Using PBE in VASP 6.6.1, we calculate the work function of 13 films with (101) faces in sequence until one reaches 3.691 eV within 0.100 eV.

Below, each candidate is given with its mean nearest-neighbour distance from prior calculations.

```
candidate      crystal structure                     film  mean nearest-neighbour distance (Å)
ZnIn2(101)                I4/mcm                    6.5 Å                               2.8719
Cu4SeO3(101)                   –  10 Å, Se at the surface                               1.9824
LaMn2Ge2(101)             I4/mmm                    7.6 Å                               2.5469
PdPt(101)                 P4/mmm                    4.6 Å                               2.7139
LaCuSbO(101)              P4/nmm                    7.6 Å                               2.3850
Cu4SO3(101)                    –   10 Å, S at the surface                               1.9647
In2Ni(101)                I4/mcm                    4.2 Å                               2.6396
Zr2Zn(101)                I4/mmm                    6.3 Å                               2.9578
LaRu2P2(101)              I4/mmm                   11.4 Å                               2.4686
Na2Au(101)                I4/mcm                   11.2 Å                               2.9547
MgIn3Ag2(101)                  –   9 Å, Mg at the surface                               2.8357
MgIn(101)                 P4/mmm                   13.1 Å                               3.1728
CoSn2(101)                I4/mcm                    6.2 Å                               2.6111
```

Earlier results for films with (101) faces show that a larger mean nearest-neighbour distance mostly goes with a smaller work function, which guides the choice of candidates. First, PdPt(101) is calculated, yielding 5.425 eV. To lower the result, the search moves to a larger mean nearest-neighbour distance with MgIn(101) (3.1728 Å), which gives 3.742 eV. No further candidates need to be examined, since this crystal meets the tolerance.